The question addressed here is which number of layers brings the band gap of SnSeS (P3m1) to 0.80 eV, to within 0.01 eV, and it is answered by a series of PBE+D3 calculations with CP2K. Runs are available at 1, 2, 3 and 4 layers and at no other setting.

At 4 layers, the starting point of the search, the result is 0.68 eV. With the first run placed at the outermost setting and its result below the target, every remaining candidate lies on one side. The next step is 3 layers, and it gives 0.72 eV. Since the previous step was in the right direction but too short, we proceed to 1 layer, where the result is 0.91 eV. The results at 1 layer and 3 layers lie on opposite sides of the target. We therefore try 2 layers, in between, and obtain 0.80 eV. The result therefore agrees with the target of 0.80 eV within the tolerance, and no further runs are needed.